Among 8 crystals that contain beryllium, we look for one whose entropy at 298 K lies within 0.60 J/(K·mol of atoms) of 24.74 J/(K·mol of atoms). The calculations use VASP at the LDA level, one candidate at a time.

The volume per atom of each candidate is known from earlier calculations and is listed below.

```
candidate    structure  volume per atom (Å³)
Be5Co            F-43m                   7.7
BeSe       zinc blende                  16.5
BePd         CsCl type                  10.7
Be5Pd            F-43m                   8.5
ZnBe3Se4         P-43m                  17.8
ZnBeSe2          P-4m2                  19.0
Be5Pt            F-43m                   8.5
Zn3BeSe4         P-43m                  20.3
```

The choice of candidate is guided by earlier results for crystals that contain beryllium: in these, the volume per atom and entropy at 298 K mostly rise together, so a larger volume per atom points to a higher entropy at 298 K.

The first candidate is BeSe, with a calculated entropy at 298 K of 21.29 J/(K·mol of atoms). Too low. The next choice is ZnBeSe2, whose volume per atom of 19.0 Å³ is larger, and it yields 28.29 J/(K·mol of atoms). Drawing a straight line through the two most recent results points to a volume per atom near 17.7 Å³. We therefore try ZnBe3Se4 (17.8 Å³) and obtain 24.77 J/(K·mol of atoms). That matches the target within the tolerance, and the search stops.